Calculations with MACE-MPA-0+D3(BJ) in MACE are used to find which of 11 crystals of space group P-43m has a Debye temperature of 224.05 K to within 20.00 K, treating one candidate at a time.

Values of mean atomic mass, already available for each candidate, are as follows.

```
candidate    mean atomic mass (u)
CaMg7Si4                    26.88
Si3SnC4                     31.38
Hf4Si3GeO16                 46.95
Hf3SnO8                     65.18
Ti4Ni4Si3Ge                 48.59
ZrTi3Ni4Ge4                 63.34
Mg3CdO4                     31.17
Ti4Co4SbAs3                 64.48
GaB3N4                      19.77
In4SbP3                     84.25
Al4AsN3                     28.11
```

The choice of the next candidate is guided by earlier results for crystals of space group P-43m, in which a higher mean atomic mass is mostly accompanied by a lower Debye temperature. The first crystal taken up is Al4AsN3, and its Debye temperature is found to be 527.79 K. To bring the result down, a candidate with a higher mean atomic mass is needed. The next calculation is for Hf4Si3GeO16, with a mean atomic mass of 46.95 u, and gives 282.13 K. On a linear estimate from the last two results, the target corresponds to a mean atomic mass of about 51.40 u. The nearest remaining candidate is Ti4Ni4Si3Ge, with 48.59 u. It gives 497.76 K. Against the expected tendency, Ti4Ni4Si3Ge takes the result further from the target. The mean atomic mass evidently does not determine the outcome alone, and the search goes on. As the value is too high, a candidate with a higher mean atomic mass is selected, namely Hf3SnO8, with 65.18 u. Its result is 328.59 K. Because the result lies above the target, the choice falls on a crystal with a higher mean atomic mass, namely In4SbP3 (84.25 u). The calculated value is 237.90 K. This crystal is therefore the one sought, and the search ends here.